There are 9 crystals that contain zirconium to choose from, and the aim is a formation energy of -1.4569 eV/atom, within 0.0900 eV/atom. Each candidate's formation energy is computed separately at the PBEsol level in VASP. Previous calculations provide the mean nearest-neighbour distance for all of the candidates. These values are given below.

```
candidate             mean nearest-neighbour distance (Å)
Zr2TaSiC2 (P3m1)                                     2.33
ZrTi2WGe4 (I-4m2)                                    2.56
Zr2N (rutile)                                        2.25
Zr2TiTa5Si4 (Cmm2)                                   2.62
ZrSi3Ge2O12 (P1)                                     1.67
CaZrCd4Sb4 (P2/m)                                    2.92
ZrHfSiSe6 (P3m1)                                     2.64
Ba2Zr4SnPbO12 (Amm2)                                 2.16
Zr3HfSe8 (P1)                                        2.65
```

For crystals that contain zirconium, previous results indicate that the formation energy tends to be higher when the mean nearest-neighbour distance is larger. This tendency informs which candidate is tried.

Starting with Zr2TiTa5Si4, one obtains a formation energy of -0.6710 eV/atom. As the result exceeds the target, the next candidate should have a smaller mean nearest-neighbour distance. Zr2TaSiC2, with 2.33 Å, yields -0.8278 eV/atom. The next candidate, Ba2Zr4SnPbO12, has a smaller mean nearest-neighbour distance, namely 2.16 Å, since the last result was too high. Its value is -2.9883 eV/atom. Joining the last two results by a straight line suggests a mean nearest-neighbour distance near 2.28 Å. Among those left, Zr2N (2.25 Å) is the nearest and gives -1.4051 eV/atom. The result agrees with the target of -1.4569 eV/atom to within the tolerance, so this crystal is the one required.